Sought: the biaxial strain in the (001) plane at which the volume per atom of SiO2 (Pna2_1) reaches 15.40 Å³, within 0.09 Å³. This is answered by calculations with PBE in Quantum ESPRESSO. Calculations are possible at -3, -1.5, 0, +1.5 and +3 % and at no other setting.

First, +3 % is tried, giving 16.37 Å³. So far the result is too high. It is known that stretching a crystal usually gives it more volume. The next setting was therefore +1.5 %, which gave 15.90 Å³. The last two runs, joined by a straight line, point to about -0.1 %. At 0 %, the nearest available, 15.46 Å³ is obtained. The target is reached within the tolerance, and the search is stopped.